Crystals that contain hafnium screened for elastic constant C33

The task is to find which of 12 crystals that contain hafnium has an elastic constant C33 of 152.43 GPa, within 10.00 GPa. The elastic constant C33 is calculated for one candidate at a time with PET-OMat-S in UPET.

Values of volume per atom for each candidate, from earlier calculations, are listed below.

```
candidate	volume per atom (Å³)
Hf2Ta3N5 (R-3m)	11.1
HfTiN2 (P4/mmm)	10.8
Zr2HfWO8 (P-4m2)	11.2
Zr2HfCN2 (P3m1)	12.3
Hf2CoNi3Si4 (P-4m2)	13.5
HfCrN2 (P4/mmm)	10.6
Zr2Hf2TiN5 (R-3m)	11.5
Hf2VAlO8 (I-4)	10.5
HfNbAl3C4 (P-6m2)	11.6
Hf2AgSb3 (P-4m2)	23.0
CaHfAu10 (P6/mmm)	20.5
LaHfTaO6 (P312)	14.5
```

Among crystals that contain hafnium, a larger volume per atom has mostly been found together with a lower elastic constant C33 in earlier results. This trend is used to select candidates.

For Hf2CoNi3Si4, the first candidate, the calculated elastic constant C33 is 260.43 GPa. Above target. Next is LaHfTaO6, with a larger volume per atom (14.5 Å³). Result: 147.42 GPa. This meets the target of 152.43 GPa, so the search ends with this crystal after two runs.